### The electron affinity of films that contain gallium and a search for a target value

This search covers 12 films that contain gallium. The target electron affinity is 3.740 eV, with a tolerance of 0.030 eV. One candidate at a time is calculated with PBEsol, using CP2K. All structures had already been relaxed with PBE. This is a different method from the one used for the values.

For each candidate, earlier calculations provide the band gap. The table collects these values.

```
candidate          crystal structure                     film  band gap (eV)
GaAlN2(100)                   Pca2_1                    8.2 Å            2.0
AlGa4As5(100)                    I-4                   13.6 Å            0.8
Al5Ga2N7(0001)                     –  15 Å, Ga at the surface            2.2
Ga2InBiAs2(11-20)               P3m1                    6.4 Å            0.3
ScAlGaN3(11-20)                 P3m1                    6.1 Å            0.8
AlGa2Sb2As(100)                 Imm2                    8.6 Å            0.4
Ga3AlN4(11-20)                  P3m1                    8.0 Å            1.7
Al3GaPN3(11-20)                 P3m1                    6.6 Å            1.4
Al3Ga2As3P2(100)                Imm2                    8.0 Å            1.2
TaGaC2(11-20)                    R3m                    8.6 Å            0.6
AlGa4Sb5(11-20)                  R3m                    8.8 Å            0.6
Ga3SbAsP(010)                     Cm                    6.2 Å            0.2
```

Within films that contain gallium, crystals with a larger band gap mostly show a smaller electron affinity. This comes from earlier results. It guides which candidate we try.

Ga3AlN4(11-20) is the first candidate. It gives an electron affinity of 4.091 eV.

The value is too high. We therefore choose a crystal with a larger band gap. That crystal is Al5Ga2N7(0001), with 2.2 eV. It gives 2.672 eV.

A linear estimate suggests a band gap of about 1.8 eV. No remaining candidate is closer to this than GaAlN2(100), at 2.0 eV. The calculation gives 3.744 eV.

The result lies within the tolerance. So this is the crystal sought.